I wanted to find the biaxial strain in the (001) plane at which Mg3Zn4CdO8 (Pm) had a minimum direct gap of 1.346 eV, to within 0.007 eV, and ran PBE calculations in VASP to find it. The calculations could only be run at -1.2, 0, +1.2 and +2.4 %.

I started at +2.4 %, which gave 1.271 eV.

The result from the first run, made at an end setting, was too low. Because no setting existed past that end, the search could only continue in one direction, and 0 % gave 1.408 eV.

From a linear estimate based on the last two runs, the target lay at about +1.1 %. I used +1.2 %, the nearest setting available, and got 1.341 eV.

That was within the tolerance of the target, so the search stopped there.